### Search over biaxial strain in the (111) plane for a target volume per atom of Sr2MgIrO6 (Fm-3m)

Calculations with PET-OMat-S in UPET 0.3.1 are used to find the biaxial strain in the (111) plane at which the volume per atom of Sr2MgIrO6 (Fm-3m) comes to 13.005 Å³, within 0.020 Å³. Only the settings -1, 0, +1 and +2 % are available for the runs.

A first run was made at 0 %, giving 12.664 Å³. The value obtained so far is too low. Since stretching a crystal usually gives it more volume, the next run is made with +2 %, which gives 12.999 Å³. As the target is reached within the tolerance, the search is stopped. Two runs were made in all.